### A search among crystals that contain indium for a chosen minimum direct gap

We looked for a crystal with a minimum direct gap of 0.9 eV, within 0.1 eV, among 9 crystals that contain indium. Each candidate was calculated in turn with G0W0@PBE in VASP. The crystal structures had been relaxed beforehand with PBEsol.

For every candidate, the mean atomic mass had been known beforehand. The values are given below.

```
candidate   structure  mean atomic mass (u)
ScInAg2O4       P-3m1                  54.9
GaIn3P4          Amm2                  67.3
Al5InAs6         Pmm2                  58.3
AlInO3            R3m                  38.0
ScAl2InN4        P3m1                  33.7
Al2InAs2P       I-4m2                  58.3
InGaZnO4          R3m                  44.8
InCd2AgSe4      I-42m                  95.4
SrIn2P2      P6_3/mmc                  75.8
```

In choosing among the candidates, use was made of earlier results for crystals that contain indium: those with a higher mean atomic mass had mostly shown a smaller minimum direct gap.

1. The first candidate was Al5InAs6, whose minimum direct gap came out at 1.8 eV.
2. The value lay above the target. The next candidate therefore had a higher mean atomic mass: SrIn2P2, with 75.8 u, which gave 0.9 eV.

This result met the target of 0.9 eV within the tolerance, so the crystal sought had been identified after two runs.